# Searching crystals of space group R3m that contain carbon for a chosen elastic constant C11

Using PET-OMAD-S in UPET 0.3.1, we calculate the elastic constant C11 of 12 crystals of space group R3m that contain carbon one at a time until one reaches 126.5 GPa, within 10.0 GPa. As a starting point, the following table gives the formation energy of each candidate, taken from earlier calculations.

```
candidate  formation energy (eV/atom)
TaGaGeC                         0.285
Si3Sn2C5                        0.300
TiRuCN                         −0.531
Ta2V2SiC3                      −0.557
GePb5C4                         1.310
GeSnPb3C3                       1.109
TaVSiC                         −0.502
Nb3CN                          −0.832
Zr3HfWC5                       −0.773
Si3Sn2C3                        0.371
ZrHfAl4C5                      −0.413
ZrSiC2                          0.045
```

Among crystals of space group R3m that contain carbon, a higher formation energy has mostly gone together with a lower elastic constant C11 in earlier results, and the search makes use of this. The first candidate is TiRuCN, and its elastic constant C11 comes out as 500.5 GPa. Since the value is too high, we move to a crystal with a higher formation energy, namely GePb5C4 at 1.310 eV/atom. Its result is 112.5 GPa. A straight line through the last two results puts the target at a formation energy of about 1.244 eV/atom. Among the remaining candidates, GeSnPb3C3 comes nearest, at 1.109 eV/atom, and it gives 121.3 GPa. This crystal is therefore the one being looked for, and the search stops.